The task is to find, among 10 crystals of space group P4/mmm, a crystal with a minimum direct gap of 2.45 eV, to within 0.10 eV, calculating one candidate at a time with r2SCAN0 in VASP 6.6.1. The starting point is a set of structures relaxed with PBE, a different method from the one behind these results.

Each candidate's mean atomic mass is already available, as listed here:

| candidate | mean atomic mass (u) |
|---|---|
| YSc2AlN4 | 32.73 |
| Ba2ZrHfO6 | 64.04 |
| AlTlH4 | 39.23 |
| Ce3TiO8 | 49.68 |
| ScAlN2 | 24.99 |
| Ce3SnO8 | 55.59 |
| Ba2ScTaO6 | 59.66 |
| Ba2ZrSnO6 | 58.06 |
| Ce3HfO8 | 60.57 |
| Cs2LiLaCl6 | 62.44 |

For crystals of space group P4/mmm, earlier results show that the mean atomic mass and the minimum direct gap mostly rise together, with a higher mean atomic mass going along with a larger minimum direct gap, and that guides the search.

The first candidate is Cs2LiLaCl6, with a minimum direct gap of 5.98 eV. The value lies above the target. A crystal with a lower mean atomic mass should help, so YSc2AlN4 (32.73 u) is next, giving 2.27 eV. We're below the target, so we pick AlTlH4, whose mean atomic mass of 39.23 u is higher. That gives 4.90 eV. Let me sum up where we are. The rule behind the search, together with the results in hand, narrows the mean atomic mass of the crystal we need to the range from 32.73 u to 39.23 u. None of the remaining untried candidates sits inside it, so the search stops here. The closest value we saw was 2.27 eV, and it belongs to YSc2AlN4.